The search looks for the strain along [001] under uniaxial stress that brings the density of Cd2SeS (P4/mmm) to 6.655 g/cm³ within 0.005 g/cm³, using PBEsol+D3 calculations in SIESTA 5.4.2. Runs are possible only at -1.6, -0.8, 0, +0.8 and +1.6 %.

Run 1 at 0 %: 6.682 g/cm³. So far the value is too high. Given that stretching a crystal usually lowers its density, +1.6 % is run next and produces 6.633 g/cm³.

The linear estimate from the last two runs is about +0.88 %. The next run uses the nearest available setting, +0.8 %, and gives 6.657 g/cm³. This is within the tolerance, so the search ends.

The table below lists all runs described above, in the order in which they were made.

| strain (%) | density (g/cm³) |
|---|---|
| 0 | 6.682 |
| 1.6 | 6.633 |
| 0.8 | 6.657 |